**CdSiAs2 (I-42d): biaxial strain in the (001) plane required for a given mean nearest-neighbour distance**

We look for the biaxial strain in the (001) plane at which CdSiAs2 (I-42d) has a mean nearest-neighbour distance of 2.4591 Å, within 0.0010 Å. The runs use PET-OMat-S+D3(BJ) in UPET. Only the following settings are available for calculation: 0, +1.5, +3 and +4.5 %.

First run: 0 %, result 2.4345 Å.

With the value too low, the next setting is chosen on the side indicated by physics: stretching a crystal usually moves its atoms apart. This gives +1.5 %, with the result 2.4426 Å.

From the last two runs, a straight line puts the target near +4.6 %. Taking the closest setting, +4.5 %, gives 2.4591 Å.

This meets the target 2.4591 Å within the tolerance. The search ends, having taken three runs.